Our task is to find, among 15 crystals that contain nitrogen, a crystal with a maximum zone-centre phonon frequency without LO shift of 678.9 cm⁻¹, within 20.0 cm⁻¹. Each candidate is calculated in turn with PBE, using VASP. The table below lists the mean atomic mass of every candidate, which is known in advance.

| candidate | structure | mean atomic mass (u) |
|---|---|---|
| TaMoN2 | P-6m2 | 76.2 |
| AlIn2N3 | I-4m2 | 49.8 |
| LuN | rock salt | 94.5 |
| Al2InN3 | Immm | 35.1 |
| Al3SbPN | P3m1 | 41.3 |
| NbNO | I4_1md | 41.0 |
| Al2GaBN4 | P3m1 | 23.8 |
| Ga2PN | P3m1 | 46.1 |
| Hf2SN2 | P-3m1 | 83.4 |
| Si3Ge3N8 | P-6 | 29.6 |
| Al3PN2 | Cmc2_1 | 23.3 |
| Sc5AlN6 | C2/m | 28.0 |
| WMoN2 | Pnnm | 77.0 |
| YScInN3 | I4mm | 48.5 |
| HfTiN2 | Pmmn | 63.6 |

Within crystals that contain nitrogen, earlier results show that a lower maximum zone-centre phonon frequency without LO shift is mostly found together with a higher mean atomic mass, and we let this guide the choice. We start with LuN, whose maximum zone-centre phonon frequency without LO shift comes out as 208.3 cm⁻¹. To raise the result, a candidate with a lower mean atomic mass is selected: NbNO (41.0 u), giving 766.0 cm⁻¹. A straight line through the last two results puts the target at a mean atomic mass of about 49.4 u. Of the crystals left, AlIn2N3 comes nearest, with 49.8 u, and it gives 627.2 cm⁻¹. If we draw a straight line through the last two results, the target falls at a mean atomic mass of roughly 46.5 u. The closest remaining candidate is Ga2PN, at 46.1 u, which yields 541.0 cm⁻¹. The rule of thumb fails for Ga2PN, whose result lies further from the target, and this reminds us that the mean atomic mass is not the only influence. We carry on with the search. As the last result is too low, we pick Al3SbPN, whose mean atomic mass of 41.3 u is lower, and find 676.8 cm⁻¹. With this result inside the tolerance, we have found the crystal we were looking for.